Target: a density of states near the Fermi level of 0.47 states/eV per atom within 0.02 states/eV per atom. Candidates: 10 crystals of space group P4mm. Calculations: PBE, CP2K 2026.2, one at a time. The geometries used here come from a relaxation with r2SCAN.

The table gives the known mean atomic mass of each candidate.

```
candidate   mean atomic mass (u)
ZrNbPb2O6                     69
HfTi2MoN4                     53
TiTaZnPt                     122
ZrHfTi2N4                     53
TiCuRuW                       99
TaAlRhRu                     103
WMoSi2Ge2                     80
AlRhRuMo                      82
AlRhRuW                      104
Al3CuPd3Pt                    82
```

The choice is guided by earlier results for crystals of space group P4mm, in which those with a higher mean atomic mass mostly also have a higher density of states near the Fermi level. For TaAlRhRu, the first candidate, the density of states near the Fermi level is 0.59 states/eV per atom. Too high, so a crystal with a lower mean atomic mass is next: TiCuRuW, with mean atomic mass 99 u. It gives 0.46 states/eV per atom. This crystal is the one sought, and the search ends.